# Selecting among crystals of space group P2_1/m by minimum direct gap

Which of 11 crystals of space group P2_1/m has a minimum direct gap of 2.405 eV, within 0.080 eV? The minimum direct gap is calculated with r2SCAN+rVV10 in VASP, one candidate at a time. Before these calculations, all structures were relaxed with a different method, rev-vdW-DF2.

For all candidates, the mean atomic mass is known in advance:

| candidate | mean atomic mass (u) |
|---|---|
| WMoO6 | 47 |
| Sn2PbO3 | 82 |
| Ge3SnSe4 | 82 |
| Ge2SeS | 64 |
| MoO3 | 36 |
| Sn2SeS | 87 |
| Pb3SeO6 | 80 |
| SnPbO2 | 89 |
| PbSeO3 | 67 |
| GeSnSe2 | 87 |
| Pb3TeO6 | 85 |

For crystals of space group P2_1/m, earlier results link mean atomic mass and minimum direct gap: where the mean atomic mass is higher, the minimum direct gap is mostly smaller. This trend guides the choice. The first candidate is Sn2SeS, with a minimum direct gap of 1.050 eV. The result is too low. With a lower mean atomic mass of 64 u, Ge2SeS is next and gives 1.290 eV. The value falls short of the target. A crystal with a lower mean atomic mass is next, MoO3 with 36 u, and it gives 2.977 eV. A straight line through the last two results puts the target at a mean atomic mass of about 45 u. Of the remaining candidates, WMoO6 comes nearest, at 47 u, and gives 2.352 eV. Its value matches the target of 2.405 eV within the tolerance, so this is the crystal we were looking for.